This study searches among 8 crystals that contain sulfur for one with a density of 6.03 g/cm³, to within 0.20 g/cm³, calculating candidates one by one with r2SCAN in the unnamed plane-wave code.

For all candidates, the mean atomic mass is known in advance, as shown below.

| candidate | mean atomic mass (u) |
|---|---|
| Li3HS (Pm-3m) | 10.78 |
| Mg2SO (P-4m2) | 24.17 |
| CuInS2 (chalcopyrite) | 60.62 |
| SiS2 (Ibam) | 30.74 |
| H6C2SO2 (Cmcm) | 8.56 |
| PbS2 (rutile) | 90.44 |
| TlAgS2 (P-4m2) | 94.09 |
| CdS (I-4m2) | 72.23 |

Among crystals that contain sulfur, a higher mean atomic mass has mostly gone together with a higher density in earlier results, and the search uses this as a guide.

The first candidate is SiS2, and its density comes out as 1.92 g/cm³. As the result falls short of the target, we turn to a crystal with a higher mean atomic mass, namely PbS2 (90.44 u), which yields 5.62 g/cm³. The result lies below the target, so the next choice is TlAgS2, with a higher mean atomic mass of 94.09 u. This gives 6.08 g/cm³. The result falls within the tolerance, so this crystal is the one sought, found after three runs.